This section follows a search for the pressure that brings the band gap of Au2S (Pn-3m) to 2.149 eV, with a tolerance of 0.010 eV, based on PBEsol runs in SIESTA 5.4.2. Runs are available at 0, 1.5, 3 and 6 GPa and at no other settings, which means the setting in question can only be one of these.

Starting at 3 GPa, the calculation gives 1.994 eV. This is too low, and since one run alone does not show which way to go, a second run is made at 1.5 GPa, giving 2.069 eV. From a straight line through the last two runs, the target should be reached at about -0.1 GPa. The next run is therefore made at 0 GPa, the nearest setting available, and gives 2.151 eV. This satisfies the tolerance, and the search is complete.

The following table gathers these runs, ordered as they were performed.

| pressure (GPa) | band gap (eV) |
|---|---|
| 3 | 1.994 |
| 1.5 | 2.069 |
| 0 | 2.151 |